Searching crystals that contain potassium for a target density

Which of 13 crystals that contain potassium has a density of 2.9 g/cm³, within 0.2 g/cm³? We calculate the density for one candidate at a time with PBE in the unnamed plane-wave code. Each candidate's mean atomic mass is already available. The table lists it.

```
candidate	mean atomic mass (u)
K4CuPb (F-43m)	71.19
KOs3 (P6_3/mmc)	152.45
KSi3I (Pm-3m)	50.05
K2ZrO2 (P6/mmm)	40.28
KCl (NiAs type)	37.27
KC (P-62m)	25.55
KMo2 (P6/mmm)	77.00
KGa2 (Immm)	59.51
K2HBr (P-6m2)	39.78
KH (P6_3/mmc)	20.05
K3RuW (P-6m2)	80.44
K3H (I4/mmm)	29.58
KZn (CsCl type)	52.24
```

Earlier results for crystals that contain potassium suggest a rule. Those with a higher mean atomic mass mostly show a higher density, and this steers the choice.

For K2HBr, the first candidate, the calculation gives 2.1 g/cm³. The value is too low. KZn, with a higher mean atomic mass of 52.24 u, comes next and gives 2.3 g/cm³. The last two results, joined by a straight line, point to a mean atomic mass near 89.62 u. Running K3RuW, whose mean atomic mass of 80.44 u is the nearest among those left, gives 3.2 g/cm³. A straight line through the last two results puts the target at a mean atomic mass of about 71.04 u. Of those left, K4CuPb comes nearest (71.19 u), and it gives 2.8 g/cm³. This crystal is the one that was looked for, and the search ends.